Task: find the share of Ge replaced by As at which the lattice parameter c of SiGe (wurtzite) reached 6.3997 Å, within 0.0060 Å. Calculations were run with r2SCAN in VASP. We could run the calculations at 0, 5.56, 12.5 and 25 %, and at no other settings.

Run 1 was made at 25 % and gave 6.2951 Å. The first run had used a setting at one end of the range, and its result was too low. Only settings on one side were left, so 12.5 % came next. It gave 6.4021 Å. This result was close enough to the target of 6.3997 Å, within the tolerance, and the search was finished. Interpolating between runs, exactly 6.3997 Å would have been reached at about 12.78 %.